## Search over biaxial strain in the (001) plane for a target birefringence in Ba2ZrTiO6 (P4mm)

We look for the biaxial strain in the (001) plane that gives Ba2ZrTiO6 (P4mm) a birefringence of -0.088, to within 0.002, using PBEsol in VASP. The setup allows runs at -3, -1.5, 0 and +1.5 % and at no other settings.

Starting point -1.5 %. Result: -0.100.

That is too low, and one run does not show which way to go. A second run at 0 % gives -0.087.

This is within the tolerance, so the search stops here.